Tuning the mean nearest-neighbour distance of Hf2W (Cmmm) by strain along [010] under uniaxial stress

For Hf2W (Cmmm), the strain along [010] under uniaxial stress is sought at which the mean nearest-neighbour distance equals 2.8266 Å to within 0.0004 Å. The runs are done with PET-MAD-S 1.6 in UPET. Runs are available only at -1.2, 0, +1.2 and +2.4 %.

The first run, at 0 %, gives 2.8323 Å. With the result too high and only one run so far, a second is made at +1.2 %: 2.8295 Å. A linear estimate points to roughly +2.4 %, so the next run is at the nearest setting, +2.4 %. It gives 2.8268 Å. This lies within the tolerance of the target, so the search ends.

All runs are listed below in the order in which they were carried out.

| strain (%) | mean nearest-neighbour distance (Å) |
|---|---|
| 0 | 2.8323 |
| 1.2 | 2.8295 |
| 2.4 | 2.8268 |